Target: a lattice parameter a of 2.4626 Å for C (R-3m), within 0.0004 Å. Setting varied: pressure. Method: rev-vdW-DF2 in Quantum ESPRESSO. Values are available at 0, 1, 2, 3 and 4 GPa. Other settings have no entries.

The first run, at 0 GPa, gives 2.4649 Å.

So far the result is too high. We know that pressure usually shortens the lattice parameters. This points to 1 GPa, which gives 2.4627 Å. This is within the tolerance. The search ends here.